**Tuning the volume per atom of CaTe (NiAs type) by share of Ca replaced by Zn**

To see at which share of Ca replaced by Zn CaTe (NiAs type) attains a volume per atom of 30.20 Å³, within 0.50 Å³, we run a sequence of calculations with r2SCAN in the unnamed code. It is worth stating the constraint explicitly: the only settings available for runs are 0, 33.3, 50, 83.3 and 100 %.

We begin at 0 % and obtain 32.80 Å³. With the first run at one end of the range and its value too high, there is only one direction left to search. 50 % comes next and yields 28.51 Å³. The straight line through the two most recent results crosses the target close to 30 %. So we run at 33.3 %, the nearest setting, and get 30.02 Å³. This result is within the tolerance, so the search is finished.

It helps to have the runs side by side, so here they are in the order in which they were performed.

```
share replaced (%),volume per atom (Å³)
0,32.80
50,28.51
33.3,30.02
```